Given 12 crystals of space group C2/m that contain sulfur, we look for one whose minimum direct gap equals 2.05 eV within 0.08 eV, calculating candidates one by one with HSE06@PBE in GPAW 26.7.0. The crystal structures were relaxed beforehand with PBEsol.

Each candidate's mean atomic mass, known in advance, is given below.

| candidate | mean atomic mass (u) |
|---|---|
| Ca3Nb4Pb3S16 | 63 |
| Ba3Nb4Pb3S16 | 74 |
| Na6LiAgS4 | 32 |
| Pb7Te2S5 | 133 |
| PbSbS2Br | 95 |
| NaIn2AgS4 | 61 |
| Pb8Te4Se3S | 152 |
| Ge8Te4Se3S | 85 |
| Sr3Nb4Pb3S16 | 68 |
| Sr2TaAlS6 | 58 |
| KHgS | 91 |
| Pb2TeS | 144 |

For crystals of space group C2/m that contain sulfur, earlier results indicate that the minimum direct gap is mostly smaller where the mean atomic mass is higher. The choice of candidates follows this trend. Start with Ba3Nb4Pb3S16. The result is 2.63 eV. The result exceeds the target. We therefore choose PbSbS2Br, whose mean atomic mass is higher (95 u), and obtain 2.01 eV. This crystal is the one sought, and the search ends.